Search for a target maximum atomic spin moment among crystals that contain hydrogen

Among 14 crystals that contain hydrogen, we searched for one with a maximum atomic spin moment of 2.566 μB to within 0.100 μB. Each candidate was calculated in turn with PBE as implemented in GPAW.

The volume per atom of each candidate is known from earlier calculations and is listed below.

```
candidate,structure,volume per atom (Å³)
CoH2SeO5,C2/c,11.2
CsKMnH6,F-43m,18.2
TiHI,P6_3/mmc,24.9
MnH4Cl2O2,C2/m,14.2
TiFeH2,Pmma,7.8
FeGeH2,Cmmm,8.6
K2FeAgH6,P4/mmm,12.3
NiH2SeO5,C2/c,10.8
FeCu2H6,Fm-3m,6.4
CsNaMnH6,F-43m,16.7
HfVH3,Cmcm,8.7
MnH4Br2O2,C2/m,16.2
FeH2SeO5,C2/c,11.5
CrH2,I4/mmm,5.9
```

Earlier results for crystals that contain hydrogen show that those with a larger volume per atom mostly have a larger maximum atomic spin moment. This trend guides the choice of candidates.

We started with TiFeH2, which gave 1.002 μB.

With the result below the target, we turned to MnH4Br2O2, whose volume per atom of 16.2 Å³ is larger. It yielded 4.370 μB.

A linear estimate based on the last two results points to a volume per atom of about 11.7 Å³. The next candidate was therefore FeH2SeO5, at 11.5 Å³, which gave 3.530 μB.

With the result above the target, we turned to FeGeH2, whose volume per atom of 8.6 Å³ is smaller. It yielded 1.882 μB.

From the last two results, a linear estimate puts the target at a volume per atom of roughly 9.8 Å³. Among those left, NiH2SeO5 is nearest with 10.8 Å³. It yielded 1.631 μB.

For NiH2SeO5, the result went in the wrong direction. The volume per atom alone therefore does not settle the outcome. To raise the result, the next candidate needed a larger volume per atom. CoH2SeO5, with 11.2 Å³, gave 2.550 μB.

It is therefore the crystal that was looked for. The search required six runs.